### Which biaxial strain in its plane gives SnO (single layer) the mean nearest-neighbour distance we want

At what biaxial strain in its plane does SnO (single layer) reach a mean nearest-neighbour distance of 2.262 Å, to within 0.002 Å? I run PET-OMAD-S calculations in UPET 0.3.1 to answer that. The available runs cover 0, +1, +2 and +4 %, with nothing in between.

My first run is at 0 %. It gives 2.224 Å.

The value so far is too low. Since stretching a crystal usually moves its atoms apart, I move to +2 %, which gives 2.242 Å.

Going by a straight line through the last two points, the target lies at about +4.2 %. So I take +4 %, the nearest setting, which gives 2.261 Å.

This lies within the tolerance, so I stop the search.